Searching crystals with the hcp structure for a target maximum zone-centre phonon frequency without LO shift

Among 16 crystals with the hcp structure, we looked for a maximum zone-centre phonon frequency without LO shift of 183.7 cm⁻¹, within 7.0 cm⁻¹. The maximum zone-centre phonon frequency without LO shift was computed with PBE in GPAW 26.7.0 for one candidate at a time.

For each candidate, the mean nearest-neighbour distance is known from earlier calculations, as shown in the following table.

| candidate | mean nearest-neighbour distance (Å) |
|---|---|
| Be | 2.217 |
| Lu | 3.399 |
| Y | 3.545 |
| Sr | 4.252 |
| Rb | 5.015 |
| Ir | 2.733 |
| Rh | 2.705 |
| Ti | 2.876 |
| Ta | 2.902 |
| Na | 3.743 |
| Tl | 3.452 |
| Ru | 2.659 |
| Re | 2.754 |
| Zr | 3.183 |
| Os | 2.689 |
| Mn | 2.473 |

We guided the choice by a trend seen in earlier results for crystals with the hcp structure. Those with a larger mean nearest-neighbour distance mostly show a lower maximum zone-centre phonon frequency without LO shift. For Rb, the first candidate, the maximum zone-centre phonon frequency without LO shift is 46.2 cm⁻¹. To raise the result, we chose Sr, whose mean nearest-neighbour distance is smaller (4.252 Å). This gives 90.3 cm⁻¹. A straight line through the last two results points to a mean nearest-neighbour distance near 2.636 Å. The nearest candidate left is Ru (2.659 Å), and it gives 255.2 cm⁻¹. A straight line through the last two results puts the target at a mean nearest-neighbour distance of about 3.350 Å. Of the remaining candidates, Lu comes nearest (3.399 Å). It gives 121.5 cm⁻¹. The linear estimate for the mean nearest-neighbour distance is 3.055 Å. Among those left, Zr is closest, at 3.183 Å. Its value is 149.9 cm⁻¹. A linear estimate places the target near a mean nearest-neighbour distance of 2.926 Å. The closest remaining candidate is Ta, with 2.902 Å, which gives 185.3 cm⁻¹. The result is within the tolerance, so the search ends with this crystal after six runs.